## SnO2 (rutile): setting the transverse strain by strain along [001] under uniaxial stress

Goal: find the strain along [001] under uniaxial stress at which the transverse strain of SnO2 (rutile) reaches -0.253 %, within 0.050 %. Calculations with PBE in VASP are used to answer this. We can run at -1.5, -0.75, +0.75 and +1.5 %, with nothing in between.

First run at +1.5 %: -0.541 %. Because a crystal that is stretched in one direction usually shrinks across it, a value that is too low means stepping toward -0.75 %. Result: 0.275 %.

The target should fall at about +0.71 %, going by a straight line through the last two runs. +0.75 % is the nearest available choice and gives -0.272 %. That is within tolerance, so the search stops here.